Among 8 crystals of space group Pm that contain selenium, a crystal is sought whose effective hole mass equals 0.35 mₑ to within 0.01 mₑ. Candidates are calculated one after the other with PBEsol in GPAW. All values refer to crystal structures that had been relaxed with PBE in an earlier step. The following table lists the band gap of the candidates, taken from earlier calculations.

| candidate | band gap (eV) |
|---|---|
| ScBiSb2Te4Se2 | 0.705 |
| MgZnCd8Se10 | 0.519 |
| Zn2Cd2SeS3 | 0.746 |
| Zn3CdSe2S2 | 0.726 |
| Mg4Zn4TeSe7 | 0.923 |
| Mg4Zn4Te7Se | 1.037 |
| Mg4Zn4Te5Se3 | 1.062 |
| Sc2BiSbTe4Se2 | 0.367 |

Among crystals of space group Pm that contain selenium, a larger band gap has mostly gone with a larger effective hole mass in earlier results, and the search makes use of this.

The search begins with Sc2BiSbTe4Se2, which gives 0.29 mₑ.

As the value falls short of the target, the next candidate is chosen with a larger band gap. This is MgZnCd8Se10 (0.519 eV), which yields 0.17 mₑ.

The result for MgZnCd8Se10 does not follow the rule of thumb, as it moved away from the target. The band gap is therefore not all that matters, and the search is continued. Since the value is too low, a candidate with a larger band gap follows, namely Mg4Zn4Te5Se3 with 1.062 eV. The calculation gives 0.35 mₑ.

Having reached the target after three runs, the search ends with this crystal.